For In2S3 (Imm2), the lattice parameter c depends on the share of S replaced by Te. Using PBEsol in the unnamed code, we search for the share of S replaced by Te that gives 4.36 Å, within 0.01 Å. Consider only 0, 33.3, 50, 83.3 and 100 %, since runs at any other setting are not possible here.

Start with 0 %. The result is 3.93 Å. The first value is too low, and it was obtained at an end of the range. Only one direction is left. Setting 33.3 % gives 4.12 Å. The line through the two most recent results meets the target at roughly 75 %. Rounded to an available setting, this is 83.3 %, giving 4.34 Å. Right direction, too small a step. At 100 % the calculation gives 4.36 Å. This meets the target of 4.36 Å within the tolerance. The search ends after four runs.